Search over biaxial strain in the (10-10) plane for the volume per atom of Zn2CdHgS4 (P3m1)

The aim was a volume per atom of 22.394 Å³ for Zn2CdHgS4 (P3m1), with a tolerance of 0.030 Å³, reached by varying the biaxial strain in the (10-10) plane. All runs were done in the unnamed plane-wave code at the PBEsol level. Runs were available for -1, 0, +1 and +2 %, and only for these.

A first run was made at +1 %. It gave 22.193 Å³. The value so far was too low. Because stretching a crystal usually gives it more volume, the next run used +2 %, which gave 22.408 Å³. The search ended here, since the result was within the tolerance. By interpolating between the runs, the setting for exactly 22.394 Å³ was estimated at about +1.93 %.